## Point defects in crystals that contain scandium selected by their maximum gap near the Fermi level

We ask which of 14 point defects in crystals that contain scandium has a maximum gap near the Fermi level of 0.9 eV, within 0.1 eV. The maximum gap near the Fermi level is calculated with r2SCAN in the unnamed code, one candidate at a time.

As a starting point, the following table gives the distance to the site's neighbours of each candidate, taken from earlier calculations.

\begin{tabular}{lrrr}
\hline
candidate & crystal structure & defect & mean distance to neighbours (Å) \\
\hline
YScInN3 & Imm2 & Ti-doped, cell of 54 atoms & 2.23 \\
LiScS2 & R-3m & P-doped, cell of 52 atoms & 2.67 \\
Sc3Ga2InN6 & Cm & Zn-doped, cell of 24 atoms & 2.22 \\
ScIn3S6 & R3 & Sb-doped, cell of 30 atoms & 2.89 \\
ScAl2InO6 & R3 & Zn-doped, cell of 40 atoms & 2.06 \\
ScV2AgO7 & C2 & Nb-doped, cell of 33 atoms & 1.85 \\
ScZnAlO4 & R3m & Cu-doped, −3\% biaxial strain in the (0001) plane, cell of 28 atoms & 1.95 \\
Y3Sc4N7 & C2/m & 12.5\% Ca & 2.44 \\
Sc5InN6 & P2/m & S-doped, cell of 24 atoms & 2.45 \\
ScNbO4 & P2/c & 12.5\% V & 1.92 \\
Y2ScInN4 & Cm & 12.5\% Ba & 2.62 \\
Sc2Ga5InN8 & P-42m & Pb-doped, cell of 32 atoms & 2.23 \\
YScAlInO6 & R3 & Si-doped, cell of 40 atoms & 1.83 \\
YScGaN3 & P3m1 & 25\% Ge & 2.16 \\
\hline
\end{tabular}

Among point defects in crystals that contain scandium, a larger distance to the site's neighbours has mostly gone together with a smaller maximum gap near the Fermi level in earlier results, and the search makes use of this. The search starts with Nb-doped ScV2AgO7, whose maximum gap near the Fermi level is found to be 2.1 eV. As the value is too high, the next candidate should have a larger distance to the site's neighbours. For Zn-doped Sc3Ga2InN6, with 2.22 Å, the calculation gives 1.8 eV. Since the value is too high, we move to a crystal with a larger distance to the site's neighbours, namely S-doped Sc5InN6 at 2.45 Å. Its result is 0.9 eV. This meets the target: S-doped Sc5InN6 has a value of 0.9 eV, and the search is complete after three runs.